Search across crystals of space group Ccce for a given volume per atom

This workflow searches 10 crystals of space group Ccce for a volume per atom of 19.4 Å³, accepting results within 0.3 Å³. Each candidate is calculated in turn with PET-OMat-S in UPET.

Each candidate's mean atomic mass has already been determined and is shown in the following table.

| candidate | mean atomic mass (u) |
|---|---|
| In4Ni | 104 |
| Mg4Pd | 41 |
| PdSn4 | 116 |
| Al4Pt | 61 |
| PtSn4 | 134 |
| PdSb4 | 119 |
| Al4Co | 33 |
| AuSn4 | 134 |
| NiSn4 | 107 |
| CuSn4 | 108 |

The search draws on a trend seen in earlier results for crystals of space group Ccce, where a higher mean atomic mass mostly comes with a larger volume per atom. The search starts with Al4Pt. Its volume per atom comes out at 17.8 Å³. Too low. The next choice is NiSn4, whose mean atomic mass of 107 u is higher, and it yields 23.4 Å³. As the value exceeds the target, a crystal with a lower mean atomic mass is chosen next. This is In4Ni, at 104 u, and the result is 23.3 Å³. The search ends here without a match. On the basis of the results so far and the rule guiding the search, the wanted crystal should have a mean atomic mass between 61 u and 104 u, but none of the candidates not yet calculated falls in that range. The closest result was that of Al4Pt, at 17.8 Å³.